### Finding the biaxial strain in the (100) plane that gives LaNiBN (P4/nmm) the wanted mean nearest-neighbour distance

To find out which biaxial strain in the (100) plane brought the mean nearest-neighbour distance of LaNiBN (P4/nmm) to 1.911 Å (within 0.001 Å), I did a series of calculations in GPAW 26.7.0 with PBE. I was limited to runs at -1.5, 0, +1.5 and +3 %, so no intermediate settings were tried.

My first run was at 0 %. It gave 1.899 Å. Since stretching a crystal usually moves its atoms apart and the current value was too low, the next run went to +1.5 %. That run gave 1.907 Å.

The result had moved toward the target without reaching it, so I pushed on to +3 % and got 1.914 Å. The search ended without a match. 1.911 Å lay between the results for the neighbouring settings +1.5 % and +3 %, yet both missed it by more than the tolerance. I reported +3 %, which gave 1.914 Å, as the closest. Linear interpolation between the two put the target at roughly +2.4 %.